The question is which of 12 crystals that contain oxygen has a bulk modulus of 30 GPa, within 7 GPa. The bulk modulus is calculated with PBEsol in VASP, one candidate at a time. The table below lists the formation energy for each candidate, taken from earlier calculations.

| candidate | formation energy (eV/atom) |
|---|---|
| YAgSO (Pmm2) | -1.69 |
| LuAl2InO6 (R3) | -2.91 |
| CsAu3O2 (P-3m1) | -0.39 |
| NaCNO (R3m) | -0.97 |
| BaGe2PbO6 (Fm-3m) | -1.86 |
| Zr4Zn3SnO12 (Im-3) | -2.58 |
| LaSc2BiO6 (R3) | -3.04 |
| TaNbAg2O6 (R-3) | -1.99 |
| LuYAl2O6 (P4/mmm) | -3.31 |
| BiVO4 (I4_1/a) | -2.05 |
| Lu2NbAlO7 (Cm) | -3.24 |
| Ca2Nb2O7 (C2/m) | -3.02 |

Within crystals that contain oxygen, previous results suggest that a higher formation energy usually comes with a lower bulk modulus, so the formation energy serves as a guide.

The calculation for LuAl2InO6, the first candidate, yields a bulk modulus of 171 GPa. That is too high, so a crystal with a higher formation energy is chosen next: NaCNO, whose formation energy is -0.97 eV/atom. It gives 27 GPa. The value is close enough to the target of 30 GPa, so the search ends with this crystal.